We ask at which biaxial strain in the (0001) plane the band gap of PbSb2Te4 (R-3m) reaches 0.29 eV, within 0.01 eV, and answer with LAK calculations in VASP 6.6.1. The structures come from an earlier relaxation with r2SCAN+rVV10. We restrict the search to 0, +1.5, +3 and +4.5 %, since these are the only settings at which a run is possible.

We begin at 0 %, which gives 0.54 eV. Our first choice is the setting at one end of the range, and the result is too high. Only one side is left to search. We continue with +3 %, which gives 0.37 eV. We fit a straight line to the last two runs and read off about +4.4 %. The run at +4.5 %, nearest to that, gives 0.29 eV. With this value inside the tolerance, the search is complete after three runs.